Following the band gap of InAlN2 (P-4m2) as the strain along [100] under uniaxial stress changes, up to the target value

Using optB88-vdW in CP2K 2026.2, we look for the strain along [100] under uniaxial stress that brings the band gap of InAlN2 (P-4m2) to 0.973 eV, within 0.005 eV. Now, runs can be done at 0, +1, +2 and +3 %, but not at any other setting.

Our opening run at +1 % yields 1.010 eV. That's above the target. Since one run can't tell us the direction, we add a run at +3 %, which gives 0.936 eV. A straight line through the last two runs reaches the target at about +2.0 %. The nearest setting we can use is +2 %, and it gives 0.973 eV. This lands close enough to 0.973 eV, so we are done after three runs.